This section searches 10 crystals of four elements for an effective electron mass of 1.20 mₑ within 0.04 mₑ, calculating one candidate at a time with AM05 in Quantum ESPRESSO 7.5. Before these calculations, the structures were relaxed with PBEsol. The minimum direct gap of each candidate is known from earlier calculations and is listed in the following table.

```
candidate  structure  minimum direct gap (eV)
AlInAsP          R3m                     0.76
KLiTa2O6          R3                     4.60
YAl2InO6         R32                     2.29
CaPbC2O6         R-3                     4.22
ZrHfSe2O2       Pmm2                     0.70
ScZnAlO4         R3m                     3.22
ZnPbSeS         P3m1                     1.23
YAl2GaN4       P-42m                     2.51
Na2TaNbO6         R3                     2.63
Al2GaInN4     P4/mmm                     2.25
```

Within crystals of four elements, those with a larger minimum direct gap have in earlier results mostly shown a larger effective electron mass. The next candidate is chosen with this in mind.

The first calculation, for YAl2InO6, yields an effective electron mass of 0.35 mₑ.

This is too low, so a crystal with a larger minimum direct gap is taken next: CaPbC2O6, with a minimum direct gap of 4.22 eV. It gives 1.20 mₑ.

This is the crystal that was looked for, and the search stops here.